Using HSE06 in Quantum ESPRESSO, we go through 12 single layers one by one, looking for an electron affinity of 4.12 eV within 0.10 eV. All calculations start from structures relaxed with PBEsol. Earlier calculations give the band gap of each candidate, listed below.

| candidate | band gap (eV) |
|---|---|
| AuBr | 1.2 |
| CrCoS2Br2 | 1.4 |
| AlN | 4.0 |
| BP | 1.3 |
| CdI2 | 3.5 |
| AlBP2 | 2.3 |
| AgBr | 3.0 |
| AlBN2 | 4.5 |
| MnCdBr2Cl2 | 4.1 |
| NiBr2 | 2.7 |
| CuBr | 3.2 |
| MgI2 | 4.9 |

Among single layers, a larger band gap has mostly gone with a smaller electron affinity in earlier results. We use that to guide the choice. Our first calculation is for MnCdBr2Cl2 and gives 3.49 eV. Too low a value calls for a smaller band gap. The candidate CdI2, with 3.5 eV, is calculated next and gives 3.64 eV. From a straight line through the last two results, the target lies at a band gap of about 1.6 eV. The best match left is CrCoS2Br2, with 1.4 eV, and it gives 5.24 eV. A straight line through the last two results puts the target at a band gap of about 2.9 eV. Of the candidates left, AgBr comes nearest (3.0 eV), and it gives 4.20 eV. This is the crystal we were looking for, so the search stops here.